Calculations with LDA in SIESTA were used to find the biaxial strain in the (100) plane that brought the band gap of TiSiO4 (I4_1md) to 1.441 eV, within 0.005 eV. Before these runs, the structures had been relaxed using PBE. Runs were possible only at -1.5, -0.75, 0, +0.75 and +1.5 %.

A first calculation at 0 % gave 1.398 eV. Since the value was too low and one run gave no direction, the next run was placed at −1.5 %. Result: 1.453 eV.

Target bracketed by −1.5 % and 0 %. Next run at −0.75 %, in between: 1.427 eV. Neither −1.5 % nor −0.75 % gave a result within the tolerance, although the target of 1.441 eV fell between them and no setting lay between the two. The nearest result was 1.453 eV, from −1.5 %. Interpolating linearly between them gave an estimate of about −1.15 %.